**Which of the crystals that contain indium has the wanted bulk modulus**

Which of these 9 crystals that contain indium has a bulk modulus of 201.6 GPa, within 6.0 GPa? I answered this with PBE calculations in VASP, one candidate after another.

Below is the volume per atom of each candidate, taken from earlier calculations.

| candidate | structure | volume per atom (Å³) |
|---|---|---|
| ScAlIn2N4 | Pmmm | 11.6 |
| Lu2GaInO6 | P-6m2 | 13.1 |
| GaIn2Sb2P | P3m1 | 30.9 |
| ScAlInN3 | P-3m1 | 11.0 |
| ScInO3 | cubic perovskite | 13.4 |
| YSc2InN4 | I4/mmm | 12.8 |
| Al3InSb2As2 | Cmm2 | 28.2 |
| YInN2 | P4/nmm | 14.0 |
| AlIn | R-3m | 22.3 |

Among crystals that contain indium, a larger volume per atom has mostly gone with a lower bulk modulus in earlier results, so I let that guide which candidate to try.

The first run, on Lu2GaInO6, gives 158.4 GPa.

Too low, so I move to a smaller volume per atom and pick ScAlInN3 (11.0 Å³). The result is 197.7 GPa.

So this is the one, found after two runs.